Runs with HSE06 in the unnamed code were made to find the pressure at which YCd4SbO4 (P4/mmm) had a band gap of 0.59 eV, within 0.02 eV. The crystal structures had been relaxed with PBE before these calculations. The workflow allowed runs at 0, 2.5, 5 and 7.5 GPa and at no other settings.

At 5 GPa, the first run gave 0.93 eV. The result was too high. With only one point, the direction was unknown, so 2.5 GPa was tried next, and it gave 0.76 eV.

Following a straight line through the last two points, the target was expected at about 0.0 GPa. The next run, at 0 GPa, gave 0.58 eV. With the result within the tolerance around the target of 0.59 eV, the search was complete after three runs.